Finding the strain along [1-100] under uniaxial stress at which GaAlP2 (R3m) attains a target uniaxial stress

To find the strain along [1-100] under uniaxial stress that gives GaAlP2 (R3m) a uniaxial stress of -2.1 GPa within 0.4 GPa, I ran a series of PET-OMAD-S calculations with UPET 0.3.1. Only a fixed set of settings could be run, namely -3, -1.5, +1.5 and +3 %.

At +3 %, the first calculation yielded 3.5 GPa. The last result was too high, and because more stretching needs more tensile stress, the following run used +1.5 %. It returned 1.8 GPa. The last two runs, joined by a straight line, point to about -1.9 %. I therefore calculated at -1.5 % and obtained -1.8 GPa. The result meets the target of -2.1 GPa within the tolerance, which ended the search after three runs.